Which of the crystals of space group I-4m2 has the minimum optical phonon frequency we are after?

Here the goal is a minimum optical phonon frequency of 221.41 cm⁻¹, to within 3.00 cm⁻¹, and the candidates are 11 crystals of space group I-4m2. Using r2SCAN in VASP 6.6.1, we calculate them one at a time. The table below collects the mean nearest-neighbour distance of each candidate, taken from earlier calculations.

| candidate | mean nearest-neighbour distance (Å) |
|---|---|
| B3AsP2 | 1.99 |
| AlIn4As5 | 2.59 |
| Al2GaSb3 | 2.67 |
| Al2InP3 | 2.40 |
| Si5Ge | 2.36 |
| Al3AsP2 | 2.39 |
| Al3SbAs2 | 2.51 |
| Al3As2N | 2.21 |
| Ga2InN3 | 2.00 |
| In3Sb2As | 2.76 |
| Cd5Te3Se2 | 2.74 |

Among crystals of space group I-4m2, a larger mean nearest-neighbour distance has mostly gone together with a lower minimum optical phonon frequency in earlier results. That helps decide which candidate to try.

We start with Al2InP3, which comes out at 90.96 cm⁻¹. The value lies below the target. A crystal with a smaller mean nearest-neighbour distance should help, so B3AsP2 (1.99 Å) is next, giving 220.84 cm⁻¹. So this is the crystal we set out to find, and it took two runs to get there.